Target: a strain normal to the plane of −2.0 % for Al3Ga3As5N (Pmm2), within 0.2 %. The biaxial strain in the (001) plane is varied, and each run is calculated with GFN1-xTB in tblite 0.8.0. Calculations are available only at -1.6, -0.8, +0.8 and +1.6 %.

At −1.6 %, the first run yields 1.8 %.

The value so far is too high. Since a crystal that is stretched in a plane usually gets thinner across it, the next setting is +0.8 %, which gives −0.9 %.

A linear estimate from the last two runs gives about +1.78 %. The closest setting available is +1.6 %, which yields −1.9 %.

This lies within the tolerance, and the search is complete.